Using VASP with SCAN, we search for the share of Ag replaced by Zn at which the density of states near the Fermi level of YAg (CsCl type) equals 0.632 states/eV per atom within 0.008 states/eV per atom. The crystal structures had been relaxed with r2SCAN before these calculations were carried out. The set of available settings is limited to 0, 33.3, 66.7 and 100 %.

The first calculation is made at 66.7 % and gives 0.733 states/eV per atom. Since the value is too high and one run cannot indicate the direction, we try 33.3 % next. This gives 0.650 states/eV per atom. The direction was right but the step too short, so we continue to 0 %, which gives 0.629 states/eV per atom. As this falls within the tolerance, we stop the search, having made three runs in total. Interpolated between the runs, the value of exactly 0.632 states/eV per atom lies at about 4.8 %.